The pressure at which the change in volume per atom of ScB2 (P6/mmm) reaches -6.70 %, within 0.30 %, is determined from calculations with LDA in SIESTA 5.4.2. Runs are possible at 5, 10, 15 and 20 GPa only, and no other settings were considered.

The search is started at 5 GPa, which yields -2.25 %. A value that was too high was obtained at the extreme setting used first, so that only one side of the range was left to be searched. The calculation with 10 GPa gave -4.23 %. A linear estimate from the last two runs places the target at about 16.2 GPa. The calculation is therefore performed at 15 GPa, the closest available setting, and yields -6.01 %. The change moved the result towards the target without reaching it, so the setting is advanced further to 20 GPa. This gives -7.69 %. Between the neighbouring settings 15 GPa and 20 GPa, the calculated values enclose the target of -6.70 %, yet neither is close enough to it. Of the two, 15 GPa is closer, giving -6.01 %. The target is estimated by linear interpolation to be reached near 17.1 GPa.